The aim was to find the pressure at which the lattice parameter a of Mn2NiAuSb2 (R3m) reached 4.31 Å, within 0.01 Å. This was determined by calculations with PET-OMat-S in UPET 0.3.1. At no setting other than 0, 2, 4, 6 and 8 GPa was a run possible.

The run at 0 GPa came first and gave 4.35 Å. It was known that pressure usually shortens the lattice parameters. As the value was too high, 4 GPa was chosen next, and it gave 4.28 Å. A linear estimate from the last two runs gave about 2.3 GPa, and the calculation was therefore made at 2 GPa, the nearest setting, yielding 4.31 Å. With this value inside the tolerance, the search was complete after three runs.